Target band gap 0.835 eV, tolerance 0.200 eV, among 14 crystals that contain tin. Calculations one candidate at a time, HSEsol in VASP. The crystal structures were relaxed beforehand with r2SCAN. Candidates with their known mean atomic mass:

| candidate | mean atomic mass (u) |
|---|---|
| Ba2TiSnO6 (P4/mmm) | 53.72 |
| Sn2Pb3S5 (C2/m) | 101.93 |
| Sr2TiSnO6 (I4/m) | 43.78 |
| Cs2SnPbBr6 (I4/mmm) | 107.12 |
| La2NiSnO6 (P4/mmm) | 55.12 |
| MgSn2TeO6 (Fm-3m) | 48.53 |
| MgSnO2 (P4/nmm) | 43.75 |
| Ge3Sn (P-4m2) | 84.15 |
| ZnAl2SnN4 (Pm) | 36.76 |
| KSnI2Br (Amm2) | 98.30 |
| SnSeS (C2) | 76.58 |
| WSnSeS3 (Ima2) | 79.62 |
| TiSn3Se8 (R-3m) | 86.31 |
| SnO2 (I4_1/amd) | 50.24 |

The choice of candidate relies on earlier results for crystals that contain tin, in which a higher mean atomic mass mostly came with a smaller band gap.

1. The first candidate, Sn2Pb3S5, gives 0.290 eV.
2. A lower mean atomic mass should raise the result. Candidate KSnI2Br (98.30 u) gives 0.933 eV.

That matches the target within tolerance. The search ends with this crystal.